The target is a lattice parameter c of 12.818 Å for Ba2PdO3 (Immm), with a tolerance of 0.050 Å. The setting varied is the share of Ba replaced by Ca. Each run uses r2SCAN in VASP. The set of possible settings was limited to 0, 25, 50, 75 and 100 %.

At 25 %, the calculation yields 13.061 Å. The result is above the target. With only one point, the direction is unknown. A run at 0 % gives 13.312 Å. Fitting a straight line to the last two runs points to about 49 %. We take 50 % as the nearest option. The result is 12.815 Å. The tolerance is met, and the search stops after three runs.